We seek the biaxial strain in the (0001) plane at which the maximum atomic spin moment of TaNbCo4 (P-6m2) comes to 0.874 μB, within 0.030 μB. Each run is a calculation with PBE in VASP. The available runs are limited to -0.8, 0, +0.8 and +1.6 %.

A first calculation at 0 % gives 0.770 μB.

The result lies below the target. A single run cannot reveal the trend, so the next run is at +0.8 %. The value there is 0.933 μB.

The search ends without a setting that meets the tolerance. The target of 0.874 μB is bracketed by the results for 0 % and +0.8 %, which are neighbours. Of these, +0.8 % comes closest, with 0.933 μB. Between the two results, a straight line meets the target near +0.51 %.